# Strain along [010] under uniaxial stress as a control on the volume per atom of ZrAlCu (Imma)

We want the volume per atom of ZrAlCu (Imma) at 15.735 Å³, within 0.030 Å³. Calculations with PBEsol in VASP tell us which strain along [010] under uniaxial stress achieves this. The answer has to come from a fixed set of settings, because runs are possible only at -3, -1.5, 0, +1.5 and +3 %.

A first calculation at 0 % gives 15.888 Å³. The value so far is too high. Since stretching a crystal usually gives it more volume, we move to -1.5 %, which gives 15.753 Å³. The result matches 15.735 Å³ within the tolerance, which ends the search.